For GeC (P6_3mc), we look for the strain along [0001] under uniaxial stress at which the minimum direct gap equals 2.70 eV within 0.03 eV. Each run uses LDA in the unnamed code. A relaxation with r2SCAN precedes these calculations and fixes the crystal structures. The calculations cover only the settings -4.5, -3, -1.5 and 0 %.

The first run, at 0 %, gives 3.10 eV. An extreme setting starts the search, and its result exceeds the target. This leaves candidates on one side only. Among them, -3 % comes next and gives 2.70 eV. The value falls within the tolerance, which concludes the search.